# Solution: choosing the strain along [0001] under uniaxial stress that gives Pt6Si2Ge (P-6) its wanted volume per atom

Sought is the strain along [0001] under uniaxial stress that brings the volume per atom of Pt6Si2Ge (P-6) to 15.240 Å³, to within 0.010 Å³, as calculated with PET-OMat-S in UPET. Only the following settings are available: -2, -1, 0, +1 and +2 %.

At 0 %, the first run gives 15.188 Å³. So far the result is too low, and stretching a crystal usually gives it more volume. This points to +1 % as the next setting. It gives 15.240 Å³. Here the result meets the target of 15.240 Å³ within the tolerance, and the search is finished.